The aim is to find the biaxial strain in the (110) plane that brings the volume per atom of FeNiPt2 (P4/mmm) to 13.336 Å³ with a tolerance of 0.030 Å³. Calculations are carried out at the PBEsol level in Quantum ESPRESSO. No settings other than 0, +1, +2 and +3 % were included in the calculations.

At 0 %, the first run returns 13.175 Å³. The result to date is too low. It is established that stretching a crystal usually gives it more volume, so the search continues with +1 %, for which a value of 13.352 Å³ is obtained. Agreement with 13.336 Å³ is thus achieved within the tolerance, concluding the search after two runs. Interpolating between the calculated points, the target of 13.336 Å³ itself would be attained at about +0.91 %.